The biaxial strain in the (0001) plane at which Pt4Se5S3 (P3m1) attains a given density

For Pt4Se5S3 (P3m1), the aim is a density of 8.708 g/cm³, within 0.002 g/cm³, by adjusting the biaxial strain in the (0001) plane. Each run is calculated with r2SCAN+D3(BJ) in VASP. Runs could be performed at -2.4, -1.2, 0, +1.2 and +2.4 % and at no other settings.

The initial run at 0 % yields 8.725 g/cm³. With the value too high and only one run so far, a second run at +1.2 % is needed. It yields 8.758 g/cm³. Since the last step went the wrong way, the search turns to −1.2 %, which gives 8.707 g/cm³. This falls within the tolerance, which concludes the search.